**Cu2Hg3Pt3 (P4mm): biaxial strain in the (001) plane required for a specified in-plane stress**

Calculations with PET-MAD-S 1.6 in UPET are used to find the biaxial strain in the (001) plane at which Cu2Hg3Pt3 (P4mm) has an in-plane stress of −0.85 GPa, within 0.10 GPa. Only the settings -1, -0.5, +0.5 and +1 % are supported for runs.

At +0.5 %, the first run yields 0.49 GPa.

The result is too high, and because more stretching needs more tensile stress, the search moves to −0.5 %. This run gives −0.54 GPa.

A straight line through the last two runs reaches the target at about −0.80 %. The nearest available setting is −1 %, which gives −1.10 GPa.

Between −1 % and −0.5 % the result passes the target of −0.85 GPa, but both values stay outside the tolerance and no further setting is available. The best result is −1.10 GPa, at −1 %. A straight line through the two results reaches the target at about −0.78 %.